Aim: to find which of 8 crystals that contain arsenic has a mean nearest-neighbour distance of 2.48 Å, within 0.01 Å. The mean nearest-neighbour distance is calculated with SCAN in VASP 6.6.1, one candidate at a time.

The mean atomic mass of each candidate is already known and is listed below.

| candidate | structure | mean atomic mass (u) |
|---|---|---|
| GaAs | wurtzite | 72 |
| GaIn2As3 | I-4m2 | 87 |
| AlAs | zinc blende | 51 |
| YAlAsP | R3m | 55 |
| GaInAs2 | P3m1 | 84 |
| Al3SbAs2 | P3m1 | 59 |
| CdGeAs2 | I-42d | 84 |
| Al4SbAs3 | P-43m | 57 |

Earlier work on crystals that contain arsenic shows that a higher mean atomic mass is mostly found together with a larger mean nearest-neighbour distance, and this is used to direct the search.

The calculation of GaIn2As3, as first candidate, yields 2.56 Å. The result exceeds the target. The next candidate therefore has a lower mean atomic mass: AlAs (51 u), which gives 2.46 Å. This is too low, so a crystal with a higher mean atomic mass is taken next: Al3SbAs2, with 59 u. It gives 2.49 Å. The result matches the target of 2.48 Å, so this crystal is the one looked for, found after three runs.